This section reports on a search among 11 crystals of three elements for one with a heat capacity at 300 K of 16.3 J/(K·mol of atoms), with a tolerance of 0.3 J/(K·mol of atoms). Each candidate is calculated in turn with PBEsol in VASP. The table below records the volume per atom of the candidates, taken from earlier calculations.

| candidate | structure | volume per atom (Å³) |
|---|---|---|
| Hf2VB6 | R-3m | 9.1 |
| La4BiSb3 | Pm-3m | 33.9 |
| Li3BrO | Pm-3m | 12.2 |
| BaSr2Hg3 | P-3m1 | 31.6 |
| NiCuSb2 | P-3m1 | 17.9 |
| Be2CdS3 | I-4m2 | 17.2 |
| Zn4Te3O | P-43m | 23.1 |
| VRuN | P4/nmm | 10.3 |
| HfPtSi | half-Heusler | 18.3 |
| Al2CoRu | P4/mmm | 12.3 |
| YZr3B8 | P6/mmm | 10.5 |

Within crystals of three elements, earlier results suggest that the heat capacity at 300 K is mostly higher where the volume per atom is larger. The candidates are chosen with this in mind. The search started from Be2CdS3, for which the calculated heat capacity at 300 K is 20.3 J/(K·mol of atoms). The last result is too high, so a crystal with a smaller volume per atom was taken next: Hf2VB6, with a volume per atom of 9.1 Å³. It gave 16.1 J/(K·mol of atoms). As this agrees with the target of 16.3 J/(K·mol of atoms), the crystal in question is the one sought, found after two runs.